This part of the data set looks for a crystal among 14 films with (010) faces that contain sulfur whose minimum direct gap is 1.83 eV, to within 0.10 eV. Candidates are calculated one after the other with PBEsol in the unnamed code. Values of the mean nearest-neighbour distance for all candidates, taken from earlier calculations, appear in the following table.

```
candidate,crystal structure,film,mean nearest-neighbour distance (Å)
KCSN(010),Pbcm,16.4 Å,1.7187
Mg6Se5S(010),C2/m,11.5 Å,2.5897
K4HfCS6(010),Imm2,11.3 Å,2.3674
In3BiS6(010),P2_1/m,5.8 Å,2.4498
Pb5Te2Se2S(010),R3m,6.6 Å,2.7977
Mg5Se2S3(010),Cm,4.1 Å,2.3883
BaSrZn2S2O2(010),Amm2,5.8 Å,2.1796
Zn2SeS(010),Cm,9.7 Å,2.3129
Pb3Se2S(010),Immm,6.0 Å,2.7546
Pb7Se2S5(010),C2/m,8.5 Å,2.7389
Cd4Se3S(010),Cm,6.4 Å,2.5387
YS2(010),C2/m,6.4 Å,2.4674
ZnCd2Hg2S5(010),Cm,6.1 Å,2.3991
Mg2CdSeS2(010),Cmc2_1,3.6 Å,2.4019
```

The choice of candidates followed a trend seen in earlier results for films with (010) faces that contain sulfur, where a larger mean nearest-neighbour distance mostly comes with a smaller minimum direct gap.

The first candidate is ZnCd2Hg2S5(010), which gives 1.42 eV. The result is too low. A crystal with a smaller mean nearest-neighbour distance is chosen next, namely Zn2SeS(010), with 2.3129 Å, and the calculation gives 2.07 eV. The last two results, joined by a straight line, point to a mean nearest-neighbour distance of about 2.3447 Å. Since K4HfCS6(010) comes nearest among those left, with 2.3674 Å, it is calculated next and gives 1.79 eV. With this the search ended, since this crystal meets the target of 1.83 eV, after three runs in total.